Finding the share of Ag replaced by Pd that gives Ag (fcc) a set density

We sought the share of Ag replaced by Pd at which the density of Ag (fcc) reached 11.40 g/cm³ to within 0.08 g/cm³, using PET-MAD-S 1.6 calculations in UPET. Only the settings 0, 25, 50, 75 and 100 % were accessible to the calculations.

A first run at 50 % gave 11.08 g/cm³. As the value was too low and the direction unclear, we made a second run at 100 %. The result was 11.87 g/cm³. From a straight line through the last two points, the target lay at about 70 %. The run at 75 %, the nearest setting, gave 11.42 g/cm³. This was within the tolerance, and the search ended after three runs.